Searching films that contain sodium for a target ionisation energy

Using PBE in SIESTA 5.4.2, we calculate the ionisation energy of 13 films that contain sodium one at a time until we find one that reaches 4.07 eV within 0.10 eV. From earlier calculations we already know the band gap of each candidate, as listed in the following table.

| candidate | crystal structure | film | band gap (eV) |
|---|---|---|---|
| NaBr(110) | rock salt | 8.5 Å | 3.816 |
| Na4SnS4(001) | P-42_1c | 3.5 Å | 2.172 |
| Na2Se(110) | antifluorite | 4.8 Å | 2.369 |
| Na2Te(110) | – | 8 Å, Na at the surface | 1.993 |
| Na2HgO2(110) | I4/mmm | 4.9 Å | 1.924 |
| Na2MnCl4(010) | Pbam | 12.0 Å | 2.271 |
| Na3Ag2Cl5(11-20) | R-3m | 8.1 Å | 2.852 |
| CsNaCl2(11-20) | R-3m | 4.4 Å | 5.024 |
| Na2Li4Te3(110) | – | 8 Å, Li at the surface | 2.044 |
| CsNa2BO3(100) | Pmmn | 11.7 Å | 2.313 |
| Na2O(111) | antifluorite | 19.2 Å | 1.739 |
| Na4IrO4(001) | I4/m | 4.8 Å | 0.763 |
| NaLiSi4N6(110) | – | 9 Å, Na at the surface | 3.311 |

For films that contain sodium, earlier results suggest that the band gap and the ionisation energy tend to rise together: a larger band gap mostly comes with a higher ionisation energy. This helps us choose among the candidates. The first candidate is Na3Ag2Cl5(11-20), and the calculation gives an ionisation energy of 5.58 eV. As the last result is too high, we pick Na4IrO4(001), whose band gap of 0.763 eV is smaller, and find 3.30 eV. A straight line through the last two results puts the target at a band gap of about 1.468 eV. Of the crystals left, Na2O(111) comes nearest, with 1.739 eV, and it gives 2.75 eV. The result for Na2O(111) moved away from the target, against the rule of thumb, so the band gap is evidently not all that counts. We nevertheless continue the search. Since the value is too low, the search turns to a larger band gap, choosing CsNa2BO3(100) (2.313 eV). It gives 3.63 eV. If we draw a straight line through the last two results, the target falls at a band gap of roughly 2.600 eV. The closest remaining candidate is Na2Se(110), at 2.369 eV, which yields 4.13 eV. This crystal thus meets the target of 4.07 eV within the tolerance, and the search is complete after five runs.